The task is to find, among 12 crystals of four elements, a crystal whose maximum zone-centre phonon frequency without LO shift is 708 cm⁻¹ to within 20 cm⁻¹. Each candidate is calculated separately using CP2K 2026.2 with revPBE+D3(BJ). I start from earlier calculations, which give the mean nearest-neighbour distance for every candidate:

<table>
<tr><th>candidate</th><th>mean nearest-neighbour distance (Å)</th></tr>
<tr><td>SnPbSbP (R3m)</td><td>2.644</td></tr>
<tr><td>AlGaIn2Se6 (P-6m2)</td><td>2.559</td></tr>
<tr><td>SiGeSn2O8 (P2/m)</td><td>1.893</td></tr>
<tr><td>Al2GaInO6 (R3)</td><td>1.913</td></tr>
<tr><td>AlInSbAs (Pm)</td><td>2.556</td></tr>
<tr><td>Zn2Cd3SeS4 (R3m)</td><td>2.441</td></tr>
<tr><td>Al3In2As3P2 (Imm2)</td><td>2.439</td></tr>
<tr><td>Al2InP2N (P3m1)</td><td>2.230</td></tr>
<tr><td>CdPbTeSe (P3m1)</td><td>2.801</td></tr>
<tr><td>Ba2Ag2CS (P-6m2)</td><td>2.703</td></tr>
<tr><td>Cd2HgTe2Se (I-4m2)</td><td>2.738</td></tr>
<tr><td>Ag5PS4I2 (Amm2)</td><td>2.377</td></tr>
</table>

For crystals of four elements, the maximum zone-centre phonon frequency without LO shift is mostly lower where the mean nearest-neighbour distance is larger, according to earlier results. This guided my choice.

1. I started with Zn2Cd3SeS4. Its maximum zone-centre phonon frequency without LO shift comes out as 332 cm⁻¹.
2. The value is too low. So the next pick is SiGeSn2O8, whose mean nearest-neighbour distance is smaller, at 1.893 Å. It gives 840 cm⁻¹.
3. Above target, so the next candidate is Al2InP2N, with a larger mean nearest-neighbour distance of 2.230 Å. It gives 532 cm⁻¹.
4. Since the result is too low, I moved to Al2GaInO6, whose mean nearest-neighbour distance is smaller at 1.913 Å. The result is 697 cm⁻¹.

This crystal is the one that matches the target of 708 cm⁻¹, so the search is complete.